The aim is to find the share of Ti replaced by Zr at which TiSiGe (F222) has a volume per atom of 14.832 Å³ within 0.100 Å³, using r2SCAN calculations in the unnamed code. Runs are available only at 0, 25, 50, 75 and 100 %.

Run 1 at 75 %: 16.752 Å³.

Since the result lies above the target and the direction of change is not yet known, a second run follows at 50 %: 16.189 Å³.

Moving on in the same direction to 0 % gives 14.886 Å³.

This meets the target of 14.832 Å³ within the allowed deviation. No further runs are needed.

The following table gives every run in the sequence in which it was carried out.

```
share replaced (%)  volume per atom (Å³)
75                                16.752
50                                16.189
0                                 14.886
```